The target is a Debye temperature of 342.9 K, with a tolerance of 20.0 K, among 13 crystals of three elements. Each candidate is calculated in turn with PET-OMat-S in UPET.

For each candidate, the mean nearest-neighbour distance is already known from earlier calculations:

<table>
<tr><th>candidate</th><th>structure</th><th>mean nearest-neighbour distance (Å)</th></tr>
<tr><td>HgPb2Te3</td><td>Imm2</td><td>3.04</td></tr>
<tr><td>VNi4Mo</td><td>Pmmn</td><td>2.53</td></tr>
<tr><td>Co2RhIr</td><td>Cm</td><td>2.55</td></tr>
<tr><td>Y3HfN4</td><td>Cmmm</td><td>2.35</td></tr>
<tr><td>MnCoB</td><td>Pnma</td><td>2.12</td></tr>
<tr><td>RbGeBr3</td><td>cubic perovskite</td><td>3.02</td></tr>
<tr><td>AlGa4As5</td><td>I-4</td><td>2.49</td></tr>
<tr><td>TaW2Mo</td><td>Ama2</td><td>2.63</td></tr>
<tr><td>SrSnO3</td><td>cubic perovskite</td><td>2.23</td></tr>
<tr><td>Ge2PbC3</td><td>P3m1</td><td>2.03</td></tr>
<tr><td>HfNiO3</td><td>R-3</td><td>2.04</td></tr>
<tr><td>TiCo6W</td><td>P4/mmm</td><td>2.52</td></tr>
<tr><td>LaNiBi</td><td>half-Heusler</td><td>2.92</td></tr>
</table>

Earlier results for crystals of three elements show that those with a larger mean nearest-neighbour distance mostly have a lower Debye temperature. This guides the choice of candidates.

A first calculation for VNi4Mo yields a Debye temperature of 474.5 K. That is too high, so a crystal with a larger mean nearest-neighbour distance comes next: TaW2Mo, with 2.63 Å. It gives 331.3 K. That makes it the crystal sought, and the search stops after two runs.